# Finding the pressure that gives Mg3CdO4 (Cm) the mean nearest-neighbour distance we want

Here is how I looked for the pressure that brings the mean nearest-neighbour distance of Mg3CdO4 (Cm) to 2.0471 Å, within 0.0020 Å. All runs used PBEsol in VASP. Runs are possible at 0, 2, 4 and 6 GPa and at no setting in between.

First I tried 6 GPa and got 2.0274 Å.

With the current value too low, and given that pressure usually brings the atoms closer together, the sensible next step was 4 GPa. It produced 2.0369 Å.

Going by a straight line through the last two points, about 1.9 GPa should hit the target. The nearest setting, 2 GPa, gave 2.0470 Å.

This lands close enough to the target of 2.0471 Å, and the search ended after three runs.